**Finding a match for a specified density among crystals that contain zinc**

We searched among 16 crystals that contain zinc for one with a density of 4.1 g/cm³, within 0.1 g/cm³, calculating the density with rigid-ion Morse in LAMMPS 22 Jul 2025 for one candidate at a time. The mean atomic mass of each candidate is already known and is listed in the following table.

```
candidate   structure  mean atomic mass (u)
ZnSi2GeO7          C2                    28
MgZn3Sn2O8       R-3m                    42
CaZn3O4          R-3m                    38
Mg4Zn3O7         R-3m                    29
Zn5NiO6          P3m1                    40
Sc2ZnSiO6       P-6m2                    28
ZnSnO3           Amm2                    46
ZnO          P4_2/mnm                    41
ZnCu2SnO4       P-3m1                    47
TiZn4SiO8       F-43m                    33
MgZnO2             Pc                    30
ZrZnO3         I4/mcm                    41
Mg4ZnNi3O8      P-6m2                    29
Mg5ZnO6         P-3m1                    24
MgZn3O4         P-4m2                    36
Mg3ZnO4          C2/c                    25
```

Earlier results for crystals that contain zinc show that those with a higher mean atomic mass mostly also have a higher density, and this trend guided the choice among the candidates.

For the first candidate, MgZn3O4, we obtain a density of 5.0 g/cm³. This is above the target, so we turned to a crystal with a lower mean atomic mass, namely ZnSi2GeO7 (28 u), which gives 4.4 g/cm³. Going by a linear estimate through the last two results, the target lies at a mean atomic mass near 24 u. Among the remaining crystals, Mg5ZnO6 is closest with 24 u, and it gives 4.1 g/cm³. Its value matches the target of 4.1 g/cm³ within the tolerance, so this is the crystal that was sought.